The task is to find the strain along [010] under uniaxial stress that gives SiGe3N4O2 (P1) a volume per atom of 13.31 Å³. The result may differ from the target by 0.01 Å³. Each run uses MACE-MPA-0+D3(BJ) in MACE. The only settings that can be computed are -1.6, -0.8, 0, +0.8 and +1.6 %.

A first calculation at 0 % yields 13.36 Å³. At this point the value is too high. The relevant fact is that stretching a crystal usually gives it more volume. This points to −0.8 % as the next setting. The run gives 13.31 Å³. This value is close enough to 13.31 Å³. The search ends after two runs.